The question is at which biaxial strain in the (0001) plane the density of SiO2 (P3_221) reaches 2.683 g/cm³, within 0.009 g/cm³. Calculations with r2SCAN in the unnamed code answer it. Calculations are available only at -2, -1, 0, +1 and +2 %.

A first calculation at 0 % yields 2.635 g/cm³. At this point the value is too low. The relevant fact is that stretching a crystal usually lowers its density. This points to -2 % as the next setting. The run gives 2.731 g/cm³. Drawing a straight line through the last two results gives about -1.0 % for the target. The nearest setting available is -1 %. It yields 2.683 g/cm³. This meets the target. At -1 %, the value is 2.683 g/cm³.